Finding the share of N replaced by C that gives HfN (rock salt) a target volume per atom

Which share of N replaced by C brings the volume per atom of HfN (rock salt) to 11.70 Å³, give or take 0.04 Å³? The answer comes from PBE calculations in CP2K 2026.2. At present, the runs are limited to 0, 25, 50, 75 and 100 %.

The first run, at 50 %, gives 12.03 Å³. Too high so far. A single point cannot tell which way the value moves, so another run is made at 0 %, giving 11.58 Å³.

A linear estimate from the previous two runs gives about 13 %. Next comes 25 %, the nearest available setting, with 11.80 Å³. Between 0 % and 25 %, two neighbouring settings, the results bracket 11.70 Å³, but neither is within the tolerance. 25 % is the nearer of the pair and gives 11.80 Å³. Drawing a straight line between the two results suggests that the target would be reached at about 14 %.